A wanted formation energy within a set of crystals that contain vanadium

Among 10 crystals that contain vanadium, we look for a formation energy of -2.42 eV/atom, within 0.10 eV/atom. The formation energy of each candidate is calculated in turn, with PBEsol in the unnamed code. The table below lists the mean nearest-neighbour distance of each candidate, taken from earlier calculations.

| candidate | mean nearest-neighbour distance (Å) |
|---|---|
| NbVN2 (P-62m) | 2.1261 |
| BaVS3 (P6_3/mmc) | 2.5393 |
| Ta6V7 (R-3m) | 2.6087 |
| V3CdN (Pm-3m) | 2.1458 |
| TaV3O8 (Cmmm) | 1.9328 |
| V3CN2 (Immm) | 2.0196 |
| LuV4AgO12 (P-1) | 1.7607 |
| HfV2C3 (P-3m1) | 2.1210 |
| ZrTaV4 (F-43m) | 2.6732 |
| NbV3O8 (Cm) | 1.8445 |

We can use what is known about crystals that contain vanadium. In earlier results, those with a larger mean nearest-neighbour distance mostly had a higher formation energy, and we choose the next candidate accordingly.

We begin with V3CN2, which gives -0.97 eV/atom.

To bring the result down, we pick a crystal with a smaller mean nearest-neighbour distance, namely LuV4AgO12 at 1.7607 Å. The calculation gives -2.38 eV/atom.

This result agrees with -2.42 eV/atom within the tolerance, and the search ends with this crystal after two runs.